**Which of the crystals of three elements has the minimum direct gap we want**

We have 12 crystals of three elements and want the one whose minimum direct gap is 1.76 eV, within 0.10 eV. Each candidate gets its own sX-LDA calculation in VASP, one after another. The crystal structures were relaxed beforehand with r2SCAN, and these calculations start from those structures. To guide the choice, this is the mean atomic mass of every candidate, already known:

| candidate | mean atomic mass (u) |
|---|---|
| ZnSiO3 (R3m) | 28.29 |
| CsNbO3 (P4mm) | 54.76 |
| Cd2HgSe3 (P3m1) | 110.39 |
| SiSn6O8 (F-43m) | 57.89 |
| Zn5Se4S (R3m) | 67.48 |
| NbBiO4 (Cmc2_1) | 60.98 |
| TiSiO4 (I-4m2) | 23.32 |
| BeSnP2 (I-42d) | 47.42 |
| Zn3CdTe4 (Pmm2) | 102.37 |
| SrCu2O2 (I4_1/amd) | 49.34 |
| VGa3O7 (R3m) | 33.83 |
| RbNbO3 (P4mm) | 45.27 |

So, going by earlier results for crystals of three elements, a higher mean atomic mass mostly means a smaller minimum direct gap, and that is how the candidate is chosen. Our first pick is Cd2HgSe3. It comes out at 0.62 eV. Since that is too low, Zn3CdTe4, with a lower mean atomic mass of 102.37 u, is next. Result: 1.70 eV. Zn3CdTe4 comes out at 1.70 eV, which meets the target, and the search ends after two runs.